Which of these 11 crystals of space group Pm-3m that contain selenium has a Debye temperature of 198.2 K, within 6.0 K? We'll check them one by one, using PBEsol in Quantum ESPRESSO.

What we know going in is the mean atomic mass of every candidate:

| candidate | mean atomic mass (u) |
|---|---|
| Y4SeS3 | 66.3 |
| Sr4SeS3 | 65.7 |
| K8SeS3 | 40.7 |
| Sr3PbSe4 | 98.2 |
| Na8SeS3 | 29.9 |
| Pb4TeSe3 | 149.2 |
| Ba4Se3S | 102.3 |
| Sc3PbSe4 | 82.2 |
| Ba3GeSe4 | 100.1 |
| Li8SeS3 | 19.2 |
| Na8SeO3 | 25.9 |

Earlier results for crystals of space group Pm-3m that contain selenium show a pattern. Those with a higher mean atomic mass mostly have a lower Debye temperature. We use that to pick the next candidate. Let's begin with Na8SeO3. We get 363.1 K. That's above the target. We go for a higher mean atomic mass: Sr3PbSe4, with 98.2 u. Result: 238.8 K. Too high. So next we want a higher mean atomic mass. That's Ba3GeSe4, at 100.1 u. It gives 216.0 K. Above target. Next is Ba4Se3S, whose mean atomic mass is higher, at 102.3 u. We get 222.4 K. The rule of thumb didn't hold for Ba4Se3S. Its result is further from the target. The mean atomic mass alone doesn't decide it. We carry on. Since the result is too high, I moved to Pb4TeSe3, whose mean atomic mass is higher at 149.2 u, and this gives 198.0 K. This crystal fits. The search ends here.